Target for ScGaCu2O4 (P-3m1): a band gap of 0.78 eV, within 0.02 eV. I vary the biaxial strain in the (0001) plane and calculate each setting with PBE in VASP. I can only run the calculations at -3, -1.5, 0, +1.5 and +3 %.

First run at 0 %: 0.90 eV. That is too high, and one run does not tell me which way to move, so I try +1.5 % next. It gives 0.79 eV. This is close enough to 0.78 eV, and the search ends.